# The biaxial strain in the (001) plane that gives NbW2Mo3 (C2/m) a chosen volume per atom

The task is to find a biaxial strain in the (001) plane for NbW2Mo3 (C2/m). At that biaxial strain in the (001) plane, the volume per atom should be 15.320 Å³, within 0.030 Å³. Calculations with LDA in Quantum ESPRESSO answer this. The settings at which a calculation may be performed are restricted to -1.6, -0.8, 0, +0.8 and +1.6 %.

The first run is at 0 %. It gives 15.470 Å³. So far the result was too high. It is known that stretching a crystal usually gives it more volume. That pointed to -1.6 % as the next setting. The run gave 15.173 Å³. Draw a straight line through the last two results. It meets the target near -0.81 %. The closest setting is -0.8 %, which gives 15.321 Å³. This is within the tolerance. The search ends here.